**LuNbO4 (P-4m2): setting the band gap with the pressure**

We want to find the pressure at which LuNbO4 (P-4m2) has a band gap of 2.04 eV, give or take 0.01 eV. To find it, we run mBJ calculations in VASP. The crystal structures had been relaxed beforehand with r2SCAN. The available settings are limited to 0, 2.5, 5, 7.5 and 10 GPa.

Our first try is at 5 GPa, which gives 2.06 eV. That is too high, and a single run doesn't tell us which way to go, so a second run is made at 2.5 GPa. It gives 2.08 eV.

The last two runs, joined by a straight line, put the target at roughly 7.5 GPa. At 7.5 GPa, the closest setting to that, the result is 2.04 eV. This is close enough to the target, and no further runs are needed.